# Biaxial strain in the (0001) plane and the volume per atom of MgZnSn2O6 (R3): locating a target value

The task is to find the biaxial strain in the (0001) plane at which MgZnSn2O6 (R3) has a volume per atom of 11.17 Å³. A deviation of 0.02 Å³ is allowed. Each run is a calculation with PBEsol, done in the unnamed code. The allowed settings are -1.5, -0.75, 0, +0.75 and +1.5 %. We cannot run a calculation at any other setting.

At 0 %, the first calculation gives 11.38 Å³.

The value so far is too high. We know that stretching a crystal usually gives it more volume. So the next setting is -1.5 %, on the side this points to. It gives 11.18 Å³.

This is within the tolerance, so the search ends.